In this exercise we ask at which biaxial strain in the (0001) plane the Fermi velocity of Ca2P (R-3m) reaches 3.930 ×10⁵ m/s, within 0.008 ×10⁵ m/s. We answer it with LAK calculations in VASP. Before these calculations, the crystal structures had been relaxed with r2SCAN+D3(BJ). Only the settings -1.5, -1, -0.5 and 0 % are open to us, so we work with these.

At 0 %, the first calculation gives 3.814 ×10⁵ m/s. We began at one end of the range and got a value below the target. The search can only continue in one direction now. Trying -1 % gives 3.930 ×10⁵ m/s. That meets the target: at -1 %, the value is 3.930 ×10⁵ m/s, which is close enough to 3.930 ×10⁵ m/s. The search took two runs.